Here's the question. At what strain along [100] under uniaxial stress does the volume per atom of Si2GeC (Cm) reach 14.95 Å³, within 0.01 Å³? We answer it with PBE calculations in the unnamed plane-wave code. Runs are possible at 0, +1, +2 and +3 %. That's the full list.

We start at 0 %. That gives 14.87 Å³.

Our value is too low. Because stretching a crystal usually gives it more volume, the next step is +1 %. It gives 14.95 Å³.

Close enough to 14.95 Å³. We can stop.